## A crystal with a chosen minimum direct gap among crystals of three elements

Which of 11 crystals of three elements has a minimum direct gap of 2.34 eV, within 0.08 eV? Runs with PBE in GPAW test one candidate at a time. Before these calculations, the structures had been relaxed with PBEsol.

The table gives the known mean atomic mass of each candidate.

```
candidate  structure  mean atomic mass (u)
Al2InN3       Cmc2_1                  35.1
RbLiF2          C2/c                  32.6
Ga3InO6          R-3                  42.0
ZnSiN2          P3m1                  30.4
AlCuSe2        I-42d                  62.1
YAl3N4          C2/m                  28.2
Mg2CdO3         C2/m                  34.8
KZnAs       P6_3/mmc                  59.8
Na3GaO3         C2/m                  26.7
Ga2AsP          Cmm2                  61.3
Cu3SbS3          R3c                  58.4
```

Earlier results for crystals of three elements show a trend. Those with a higher mean atomic mass mostly have a smaller minimum direct gap. This guides the choice of candidates.

The search starts with RbLiF2. Result: 6.54 eV. This is too high. The next choice is AlCuSe2, whose mean atomic mass is higher, at 62.1 u. It gives 0.98 eV. A straight line through the last two results puts the target at a mean atomic mass of about 54.9 u. Closest among those left is Cu3SbS3 (58.4 u), which gives 1.23 eV. A straight line through the last two results puts the target at a mean atomic mass of about 42.0 u. Of the candidates left, Ga3InO6 comes nearest with 42.0 u, and it gives 2.23 eV. The last result is too low, so the search moves to a lower mean atomic mass. Al2InN3 (35.1 u) gives 2.30 eV. It matches 2.34 eV within the tolerance. The search ends with this crystal.